### Searching films that contain tin for a wanted ionisation energy

The task is to find, among 12 films that contain tin, a crystal with an ionisation energy of 5.619 eV within 0.100 eV. We calculate one candidate after another with HSE06@PBE, using GPAW. The crystal structures come from an earlier relaxation with PBE.

The table below lists the band gap for each candidate, taken from earlier calculations.

| candidate | crystal structure | film | band gap (eV) |
|---|---|---|---|
| SnS(010) | Pnma | 8.0 Å | 1.6 |
| Sr2ZrSnO6(100) | I4/m | 5.8 Å | 4.5 |
| Si2Sn(010) | Imm2 | 12.4 Å, H-capped | 1.2 |
| Cs2SnCl6(111) | Fm-3m | 12.4 Å | 4.1 |
| SnPb2S3(010) | P2_1/m | 8.4 Å | 1.9 |
| Ge2SnTeSe2(11-20) | P3m1 | 4.2 Å | 1.5 |
| CsKSnCl6(110) | F-43m | 11.2 Å | 4.0 |
| SrSnO3(001) | Pnma | 5.8 Å | 3.5 |
| Si2Ge3Sn(010) | Imm2 | 6.1 Å, H-capped | 1.5 |
| Ge4SnTe4S(010) | Cm | 8.4 Å | 1.2 |
| GeSn2Te2Se(010) | P2_1/m | 6.5 Å | 0.9 |
| GeSnN2(010) | Ima2 | 11.7 Å | 1.3 |

Among films that contain tin, a larger band gap mostly goes with a higher ionisation energy, according to earlier results. This guides which candidate I pick next. The search opens with GeSnN2(010), which gives 4.797 eV. Because the result is too low, we move to a larger band gap and choose SnPb2S3(010) (1.9 eV). Its result is 5.065 eV. From a linear estimate based on the last two results, we expect the target near a band gap of 3.1 eV. The nearest remaining candidate is SrSnO3(001), at 3.5 eV, which yields 6.577 eV. The search toward the target of 5.619 eV ends without a match. Based on the results and the rule I follow, the band gap should lie between 1.9 eV and 3.5 eV, but none of the candidates I have not yet tried falls there. The closest value belongs to SnPb2S3(010): 5.065 eV.